Calculations with LDA in the unnamed plane-wave code are used to determine the biaxial strain in the (10-10) plane at which BiFeO3 (R3c) attains a maximum atomic spin moment of 2.132 μB, to within 0.010 μB. The calculations, however, can be carried out only at the settings -1, 0, +1 and +2 %, and the answer must therefore be sought among these values.

A first calculation at 0 % yields 2.161 μB.

The value is above the target, and a single run leaves open which way to go. A further run is therefore made at -1 %, with the result 2.108 μB. Although the results for -1 % and 0 %, which are neighbours among the available settings, bracket 2.132 μB, neither falls within the tolerance, and the search closes without success. The closer result belongs to -1 %, at 2.108 μB, and a linear interpolation places the target at roughly -0.5 %.